# Finding the share of Ga replaced by Al that gives Ga3InO6 (R3) a target lattice parameter a

Using MACE-MPA-0 in MACE 0.3.16, we looked for the share of Ga replaced by Al at which the lattice parameter a of Ga3InO6 (R3) equals 5.11 Å to within 0.01 Å. The calculations can only be carried out at 0, 33.3, 66.7 and 100 %, so the answer has to come from among these settings.

The first run, at 66.7 %, gives 5.06 Å.

Since the value is too low and one point alone gives no direction, we try 33.3 % next, which yields 5.11 Å. The result is within the tolerance, which completes the search after two runs.